For CdGeAs2 (I-42d), the surface energy should come to 0.574 J/m², within 0.002 J/m², and the task is to find the thickness of a film with (110) faces that does this. Calculations are made with PBEsol in the unnamed code. The setup allows runs at 4.2, 8.4, 12.6 and 16.8 Å, with no settings in between or beyond these.

Starting at 8.4 Å, the calculation gives 0.568 J/m².

The result lies below the target, and the direction is not yet known. A run at 12.6 Å gives 0.573 J/m².

This lies within the tolerance of the target, so the search ends here.